Screening crystals of space group Pmm2 that contain oxygen for a set formation energy

The task: find, among 12 crystals of space group Pmm2 that contain oxygen, a crystal whose formation energy comes within 0.070 eV/atom of -1.853 eV/atom. SIESTA 5.4.2 computes one candidate after the other with vdW-DF-cx.

The mean atomic mass of every candidate is already known, as the table below lists.

| candidate | mean atomic mass (u) |
|---|---|
| ZnCd3O4 | 58.3 |
| Hf2SiSnO8 | 52.6 |
| ZrTiPb2O6 | 64.9 |
| ZrTiSi2O8 | 26.9 |
| ZrSn2Pb3O9 | 72.9 |
| TiCdCl2O2 | 43.9 |
| TaPb2SbO6 | 81.3 |
| ZrHfTiSiO8 | 39.5 |
| ZrMnBr2O2 | 56.3 |
| TiHgCl2O2 | 58.6 |
| MnSnBr2O2 | 60.9 |
| TiZnCl2O2 | 36.0 |

Earlier data on crystals of space group Pmm2 that contain oxygen suggest that the mean atomic mass and the formation energy rise together: a higher mean atomic mass mostly comes with a higher formation energy. The choice of candidates follows this.

The first candidate is ZrHfTiSiO8, and its formation energy comes out at -3.235 eV/atom.

To raise the value, we try ZrSn2Pb3O9, with a mean atomic mass of 72.9 u, which is higher. It returns -1.969 eV/atom.

A linear estimate places the target at a mean atomic mass of about 76.0 u. The candidate nearest to that is TaPb2SbO6, at 81.3 u, and it gives -1.812 eV/atom.

The result meets the target of -1.853 eV/atom, so this crystal is the answer.